Tuning the uniaxial stress of Ru (hcp) by varying the strain along [0001] under uniaxial stress

This search looked for the strain along [0001] under uniaxial stress that gave Ru (hcp) a uniaxial stress of -12.01 GPa, within 1.00 GPa. The uniaxial stress was calculated with r2SCAN, using the unnamed plane-wave code. Because runs were possible at -2, -1, +1 and +2 % only, the search was restricted to this set of settings.

I started at +1 %, which gave 5.71 GPa. At this point the value was too high. From physics, more stretching needs more tensile stress. Following this, -1 % was run next and gave -5.96 GPa. A linear estimate based on the last two runs gave about -2.0 %. The run at the nearest available setting, -2 %, gave -12.15 GPa. This was within the tolerance of the target, so the search ended.